We look for the number of layers at which GaSe (P-6m2) has an ionisation energy of 5.568 eV. A difference of 0.040 eV is allowed. The runs use r2SCAN+D3(BJ) in GPAW. We did not relax the structures again. They had been relaxed with PBE+D3(BJ) before. We can only run the calculation at 1, 2, 3 and 4 layers. No other settings are available.

At 1 layer, the first run gives 6.150 eV.

The first run already sat at an end of the range and came out too high. So the search can only move in one direction. We try 3 layers next. It gives 5.573 eV. That is within the tolerance, so the search stops here.